The question is at which pressure the lattice parameter a of NbSn3S8 (P-3m1) reaches 7.4336 Å, within 0.0030 Å. I answer it with rVV10 calculations in the unnamed plane-wave code. For this check, calculations are possible at 0, 0.5, 1 and 2 GPa only, and I cannot add intermediate settings.

A first calculation at 0 GPa yields 7.4620 Å. Status: the value is too high. From physics, pressure usually shortens the lattice parameters. I therefore ran 0.5 GPa next, which returned 7.4478 Å. A linear estimate from the last two points puts the target near 1.00 GPa. I ran the closest setting, 1 GPa, and got 7.4340 Å. This is close enough to the target of 7.4336 Å, and the search ends after three runs.